## Tuning the surface energy of ZnO (wurtzite) by thickness of a film with (10-10) faces

The thickness of a film with (10-10) faces is sought at which the surface energy of ZnO (wurtzite) comes to 1.238 J/m², to within 0.004 J/m². Runs use PBEsol with SIESTA. Calculations are available only at 5.7, 8.5, 11.4 and 14.2 Å.

Starting at 5.7 Å, the run gives 1.176 J/m².
Because the first run, at the end of the range, gave too low a value, all remaining candidates lie on one side. The next is 8.5 Å, with a result of 1.240 J/m².
The result meets the target of 1.238 J/m² within the tolerance. The search is complete.